**Searching crystals of space group Cm for a wanted minimum optical phonon frequency**

Using PET-MAD-S 1.6 in UPET, candidates among 11 crystals of space group Cm are calculated one by one until one has a minimum optical phonon frequency within 3 cm⁻¹ of 23 cm⁻¹. Given data: the bulk modulus of every candidate, taken from earlier calculations.

```
candidate	bulk modulus (GPa)
Zn2CdHgTe4	42.4
Zr2Ta4WC7	255.2
Ga7Sb3P4	62.6
ZrHf	85.4
Zn10TeSe8S	60.1
Y2GaIn3N6	129.4
GaInAsN	88.1
Mg2ZnCdTe4	38.4
Sc3Al2InN6	170.0
Y2ScInN4	168.1
Al2GaIn2As5	61.7
```

To choose the next candidate, use the trend seen earlier for crystals of space group Cm: those with a higher bulk modulus mostly have a higher minimum optical phonon frequency.

1. The search begins with ZrHf, which gives 70 cm⁻¹.
2. Too high. Next is Zn2CdHgTe4, chosen for its lower bulk modulus of 42.4 GPa, and it gives 22 cm⁻¹.

Here the crystal meets the target of 23 cm⁻¹, and no further candidates need checking.